Crystals that contain cadmium: finding a match for a target effective electron mass

Here we have 10 crystals that contain cadmium, and we want the one whose effective electron mass is 0.440 mₑ, within 0.020 mₑ. We'll compute effective electron mass candidate by candidate with PBE in GPAW. Let's start from what we have: the minimum direct gap of every candidate, known from earlier calculations.

```
candidate     structure  minimum direct gap (eV)
Sr3CdPtO6          R-3c                      2.2
KScCd2F8             Cm                      3.7
CdS         zinc blende                      1.0
HfTiCd2O6            R3                      2.4
CdTiO3              R-3                      3.0
Cd4Te3Se             Cm                      0.4
In2Cd3GeO8           Cm                      0.5
MgBeCd2Te4           Cm                      1.3
MgCd2Se2S          Imm2                      1.2
MgZn2CdO4         P-42m                      0.8
```

Earlier results for crystals that contain cadmium show that those with a larger minimum direct gap mostly have a larger effective electron mass. We can use that to guide the choice.

First up is MgZn2CdO4: 0.171 mₑ. Too low. Next is MgBeCd2Te4, whose minimum direct gap is larger at 1.3 eV, and it gives 0.116 mₑ. So MgBeCd2Te4 took us further from the target, even though minimum direct gap said otherwise. Minimum direct gap is only a rough guide, and the search continues. Since the result is below the target, we pick Sr3CdPtO6 with its larger minimum direct gap of 2.2 eV. That gives 0.397 mₑ. From a straight line through the last two results, the target sits at about 2.3 eV in minimum direct gap. Nearest of the remaining candidates is HfTiCd2O6 (2.4 eV), which gives 0.429 mₑ. That matches the target of 0.440 mₑ within the tolerance, so this crystal is the one we wanted.